This exercise looks for a Young's modulus of 121.81 GPa, within 2.00 GPa, among 11 crystals that contain copper. Candidates are run one after the other with EAM in LAMMPS 22 Jul 2025. The following table gives the mean nearest-neighbour distance of the candidates, taken from earlier calculations.

```
candidate	mean nearest-neighbour distance (Å)
TiCu2Ag (Heusler)	2.6856
CoCuPt2 (P2/m)	2.6146
Co3CuAg2 (P3m1)	2.5843
CoNi2Cu (Pmm2)	2.4875
Co3NiCu2 (Cm)	2.4972
NiCu3 (Cu3Au type)	2.5416
Cu3Pt2 (R-3m)	2.5824
Co3Cu (P-6m2)	2.5043
Cu3Au2 (C2/m)	2.5898
Co2CuPt (Cm)	2.5183
CoNi2Cu6Pt3 (Pmm2)	2.5128
```

Earlier results for crystals that contain copper show that those with a larger mean nearest-neighbour distance mostly have a lower Young's modulus. This guides the choice of the next candidate.

The search begins with Co3CuAg2, which gives 114.25 GPa. The result falls short of the target. We pick a crystal with a smaller mean nearest-neighbour distance, Cu3Pt2 at 2.5824 Å, and obtain 122.05 GPa. This crystal meets the target of 121.81 GPa, and the search stops here.